### Setting the transverse strain of Ge (P6_3/mmc) by strain along [11-20] under uniaxial stress

We looked for the strain along [11-20] under uniaxial stress that brings the transverse strain of Ge (P6_3/mmc) to -0.205 % (tolerance 0.020 %), calculating with PBEsol in GPAW. The settings open to us are limited to -1, -0.5, +0.5 and +1 %.

We started at -1 %, which gives 0.205 %. So far the result is too high, and a crystal that is stretched in one direction usually shrinks across it. That points to +0.5 %, which gives -0.101 %. From the last two runs, a linear estimate gives roughly +1.01 %. The run at +1 %, the closest available, yields -0.197 %. Close enough to -0.205 %, so the search is complete.